We seek, among 11 crystals of space group R-3 that contain oxygen, a crystal whose minimum direct gap is 2.1 eV to within 0.2 eV. Each candidate is calculated in turn using LDA in SIESTA. These calculations start from structures relaxed with PBE. The table lists the known mean atomic mass of every candidate.

```
candidate  mean atomic mass (u)
TaAg2AsO6                    57
AlInO3                       38
Al2O3                        20
Li2NbBiO6                    41
Li8HfO6                      22
AlGaO3                       29
ZnSnO3                       46
Na2TaAsO6                    40
AlBiO3                       57
ZnGeO3                       37
ZnSiO3                       28
```

The choice is guided by a trend seen in earlier results for crystals of space group R-3 that contain oxygen: a higher mean atomic mass mostly comes with a smaller minimum direct gap.

1. The first run concerns ZnSiO3 and gives 3.9 eV.
2. The result exceeds the target. We therefore choose Li2NbBiO6, whose mean atomic mass is higher (41 u), and obtain 1.4 eV.
3. The line through the two most recent results reaches the target near a mean atomic mass of 37 u. We take ZnGeO3 (37 u) and obtain 2.2 eV.

The result meets the target of 2.1 eV, so this is the crystal that was looked for.